## NiPdSi2 (Pmn2_1) and the strain along [001] under uniaxial stress needed for a target uniaxial stress

To find where the uniaxial stress of NiPdSi2 (Pmn2_1) comes to -1.41 GPa, within 0.10 GPa, we vary the strain along [001] under uniaxial stress and calculate each setting with MACE-MPA-0 in MACE 0.3.16. Each candidate setting must come from this list: -1, -0.5, +0.5 and +1 %.

We start at +1 % and obtain 1.44 GPa.
The value so far is too high. Since more stretching needs more tensile stress, the next run moves to -0.5 %, which gives -0.71 GPa.
A straight line through the last two runs reaches the target at about -0.99 %. The nearest available setting is -1 %, and it gives -1.40 GPa.
The value falls inside the tolerance around the target, which ends the search after three runs.

Here are all the runs, in the order they were made.

| strain (%) | uniaxial stress (GPa) |
|---|---|
| 1 | 1.44 |
| -0.5 | -0.71 |
| -1 | -1.40 |